Find, among 11 crystals that contain gallium, one with a band gap of 1.09 eV within 0.07 eV. Each candidate is calculated in turn with r2SCAN+rVV10 in VASP. The structures had been relaxed beforehand with a different method, PBE. The table below lists the mean atomic mass of each candidate, known in advance.

| candidate | structure | mean atomic mass (u) |
|---|---|---|
| GaInAsN | Pmm2 | 68.4 |
| LuAlGa2Se6 | R3 | 81.5 |
| Zr6Ga2Pt | P-62m | 98.0 |
| Ga3In2P5 | R3m | 59.4 |
| AlGaIn2O6 | R3 | 42.2 |
| AlGaInN3 | Cm | 42.3 |
| Ga4SbAsP2 | Cm | 67.2 |
| AlGaInN3 | Pmm2 | 42.3 |
| YGaN2 | P3m1 | 46.7 |
| GaInO3 | P6_3/mmc | 46.5 |
| AlGaPN | P3m1 | 35.4 |

Use the trend found earlier for crystals that contain gallium: a higher mean atomic mass mostly means a smaller band gap.

Candidate 1 is AlGaIn2O6, which gives 2.44 eV. To bring the value down, we choose a higher mean atomic mass. GaInAsN has 68.4 u and gives 0.00 eV. The last two results, on a straight line, meet the target at a mean atomic mass of about 56.7 u. Nearest among those left: Ga3In2P5, 59.4 u, giving 1.06 eV. So Ga3In2P5 is the crystal sought: 1.06 eV, found after three runs.